**Searching crystals of space group P3m1 for a target maximum atomic spin moment**

Here, 13 crystals of space group P3m1 are candidates. One of them should have a maximum atomic spin moment of 0.80 μB, within 0.03 μB. The candidates are calculated one by one with PBE+D3(BJ), using the unnamed code. For each candidate, volume per atom has already been calculated. The results are given in the table.

| candidate | volume per atom (Å³) |
|---|---|
| ReMo3Se3S5 | 18.2 |
| Ti2V2SeS7 | 17.4 |
| ReMoSeS3 | 17.5 |
| VMoSeS3 | 17.6 |
| VSn2Se3S3 | 22.1 |
| NaTiWO4 | 10.8 |
| VSn2Se2S4 | 21.6 |
| V2W2Se7S | 19.2 |
| V2Te2SeS | 20.8 |
| VInSe2S2 | 20.5 |
| VW3Se8 | 19.8 |
| VMoSe3S | 18.8 |
| ReW3Se2S6 | 18.0 |

Earlier results for crystals of space group P3m1 show that those with a larger volume per atom mostly have a larger maximum atomic spin moment. This is used to guide the choice.

For V2W2Se7S, taken first, a maximum atomic spin moment of 0.76 μB is found.

The result is too low. A larger volume per atom is therefore sought. VW3Se8 is chosen (19.8 Å³), and it gives 0.75 μB.

Against the rule of thumb, VW3Se8 led away from the target. Clearly, the volume per atom does not decide everything. Further candidates are tried. Since the value is too low, the next candidate is VInSe2S2, with a larger volume per atom of 20.5 Å³. Its result is 0.78 μB.

This crystal is accordingly the one looked for, and no further crystals are examined.